At what biaxial strain in the (0001) plane does the Fermi velocity of ZnNiSe2 (R-3m) come to 4.884 ×10⁵ m/s (within 0.010 ×10⁵ m/s)? To find out, we ran r2SCAN calculations in the unnamed code. Runs can only be done at the following settings: -2.4, -1.6, -0.8 and 0 %.

We start at -2.4 % and get 5.050 ×10⁵ m/s. The first run already used the setting at one end of the range, and the result came out too high. That leaves only the settings on one side, so the next run uses -0.8 %, which gives 4.881 ×10⁵ m/s. This falls inside the tolerance, so the search is finished. If we interpolate between the runs, the value would be exactly 4.884 ×10⁵ m/s at about -0.828 %.